## Searching crystals that contain nickel for a given Fermi velocity

The task: find, among 8 crystals that contain nickel, a crystal whose Fermi velocity is 5.426 ×10⁵ m/s within 0.200 ×10⁵ m/s. We run LDA in Elk 10.4.9, one candidate at a time. We used structures already relaxed with PBE and did not relax them again.

The mean atomic mass of each candidate is already known and listed here.

```
candidate          mean atomic mass (u)
TiZnNiCu (P4mm)                    58.9
LiGa2Ni (Heusler)                  51.3
NiSi (CsCl type)                   43.4
TaAlCoNi (P4mm)                    81.4
MgInNi2 (Heusler)                  64.1
AlNi (P4/mmm)                      42.8
GaNiCuPd (F-43m)                   74.6
Al2Ni (Immm)                       37.6
```

For crystals that contain nickel, earlier results point to a pattern: when the mean atomic mass is higher, the Fermi velocity is mostly lower. We choose candidates with that in mind.

1. We start with LiGa2Ni: 8.691 ×10⁵ m/s.
2. Above the target, so a higher mean atomic mass is next: GaNiCuPd with 74.6 u. Result: 5.537 ×10⁵ m/s.

So this crystal is the one we were looking for.